Finding the right shear modulus among crystals of space group Im-3m

We look for a crystal with a shear modulus of 134.2 GPa, within 3.0 GPa, among 8 crystals of space group Im-3m, calculating one candidate after another with r2SCAN in the unnamed code.

The table that follows sets out the mean nearest-neighbour distance for each candidate, taken from earlier calculations.

```
candidate    mean nearest-neighbour distance (Å)
Ba3CaTi4O12                                2.143
Al4Ni3Ru                                   2.509
Sc4AlRu3                                   2.803
YSc3Cu4                                    2.854
Sc4Al3Ru                                   2.882
AlGa3Co4                                   2.458
TaW7                                       2.756
W3MoO12                                    1.897
```

Among crystals of space group Im-3m, a larger mean nearest-neighbour distance has usually gone together with a lower shear modulus. That pattern steers the search.

Beginning with Sc4Al3Ru, we obtain a shear modulus of 62.0 GPa. That is too low, so the next candidate should have a smaller mean nearest-neighbour distance: Ba3CaTi4O12, with 2.143 Å. It gives 111.7 GPa. The result falls short, pointing to a crystal with a smaller mean nearest-neighbour distance. We take W3MoO12, at 1.897 Å, and obtain 134.2 GPa. This is the crystal being sought, so the search ends here.